**Finding the right biaxial strain in the (0001) plane for a chosen strain normal to the plane in Ga3InSe3S (P3m1)**

The aim is to find the biaxial strain in the (0001) plane that gives Ga3InSe3S (P3m1) a strain normal to the plane of 1.15 %, within 0.10 %. This is worked out with a series of calculations using PET-OMat-S+D3(BJ) in UPET. The choice is limited to the settings that can actually be calculated, namely -2, -1, +1 and +2 %.

At +1 %, the first calculation comes out at −0.56 %.

The value so far is too low. Since a crystal that is stretched in a plane usually gets thinner across it, the next setting to try is −1 %, which gives 0.56 %.

On a straight line through the last two points, the target sits at about −2.1 %. The closest setting available is −2 %, with a result of 1.12 %.

The run at −2 %, with 1.12 %, meets the target, and the search ends after three runs.